Among 13 crystals of space group Pmm2, a crystal with a volume per atom of 16.239 Å³ ± 0.500 Å³ is sought. Candidates are calculated one by one with rVV10 in the unnamed code. Each candidate is listed with its mean atomic mass, which is already known.

| candidate | mean atomic mass (u) |
|---|---|
| TiCrCl2O2 | 33.79 |
| ZnGe2SnO4 | 49.17 |
| PtMo3Te8 | 125.31 |
| Mo3SnTe8 | 118.95 |
| NbPb2SbO6 | 72.51 |
| TaWCN | 97.70 |
| TiTaMo2S8 | 56.43 |
| TiNbMo2Te8 | 112.79 |
| HfTi2GeS8 | 50.28 |
| NaSbTeS | 76.10 |
| TiWMo2Te8 | 120.37 |
| AlGaB2Sb4 | 75.67 |
| Al2B2AsN3 | 24.07 |

Earlier results for crystals of space group Pmm2 show that those with a higher mean atomic mass mostly have a larger volume per atom. This guides the choice of candidates. The search begins with TiWMo2Te8, for which the calculated volume per atom is 26.887 Å³. Too high. Moving to a lower mean atomic mass, TiTaMo2S8 (56.43 u) is calculated next and gives 19.192 Å³. The straight line through the two latest results reaches the target near a mean atomic mass of 31.89 u. The nearest candidate left is TiCrCl2O2, at 33.79 u, which gives 16.581 Å³. This meets the target within the tolerance, and the search among the crystals ends here.